The question here is at which pressure the change in volume per atom of TiRuS4 (Cmmm) reaches −7.264 %, within 0.300 %. We answer it with calculations using PBE in CP2K 2026.2. Keep in mind that runs exist for 2.5, 5, 7.5 and 10 GPa only.

Starting at 7.5 GPa, we obtain −5.874 %.

Too high. Since one point says nothing about the direction, we make a second run at 10 GPa, which gives −7.451 %.

Since this is within the tolerance, the search is complete.

Interpolation between the runs places an exact −7.264 % at about 9.70 GPa.